### NiRuSi4 (R-3m): adjusting the pressure to obtain a set lattice parameter c

For NiRuSi4 (R-3m), the pressure was varied to bring the lattice parameter c to 19.02 Å, within 0.02 Å. Each run was an AM05 calculation in VASP 6.6.1. Calculations could be done only for the settings 0, 3, 6 and 12 GPa, and no values between or beyond these were available.

The first run, at 6 GPa, gave 19.17 Å. At this point the value was too high. From physics, pressure usually shortens the lattice parameters. Following this, 12 GPa was run next and gave 19.01 Å. As this was close enough to 19.02 Å, the search was finished.